# Biaxial strain in the (001) plane and the mean nearest-neighbour distance of AlInSbP (Pmm2)

At which biaxial strain in the (001) plane does the mean nearest-neighbour distance of AlInSbP (Pmm2) reach 2.5137 Å, within 0.0020 Å? revPBE+D3(BJ) calculations in VASP 6.6.1 answer this. The answer is limited to the computed settings, which are -2, -1, 0, +1 and +2 %.

At 0 %, the starting point, the result is 2.5049 Å. The value so far is too low. Since stretching a crystal usually moves its atoms apart, the next run uses +1 %, which gives 2.5136 Å. With this run the target of 2.5137 Å is reached within the tolerance, after two runs in all.